Calculations with r2SCAN in VASP 6.6.1 are used to find the shear strain between [001] and [100] at which the mean nearest-neighbour distance of In2AsP (P-4m2) comes to 2.587 Å, allowing a deviation of 0.001 Å. Only the settings 0, +2.25, +4.5 and +6.75 % are accessible to calculation.

At +4.5 %, the starting point, the result is 2.574 Å. The result lies below the target. To establish which way to move, a second run is made at +2.25 %, yielding 2.581 Å. Drawing a straight line through the two most recent results, one expects the target at roughly +0.3 %. At 0 %, the nearest setting to this, the value is 2.587 Å. The result is thus close enough to the target, and the search is complete after three runs.